At which pressure the volume per atom of La2LuAl3O9 (Cmmm) reaches 10.539 Å³, within 0.020 Å³, is determined below by a series of PBE calculations in SIESTA. The available runs are restricted to the settings 0, 2.5, 5 and 7.5 GPa.

The search starts at 2.5 GPa, where the result is 10.677 Å³. It is known that pressure lowers the volume per atom. With the present value too high, the appropriate next setting is 7.5 GPa, and it gives 10.428 Å³. From the last two runs, a linear estimate puts the target at approximately 5.3 GPa. The next run is therefore at 5 GPa, the nearest setting available, and gives 10.547 Å³. The value is within the tolerance of the target, so the search stops here, after three runs in total.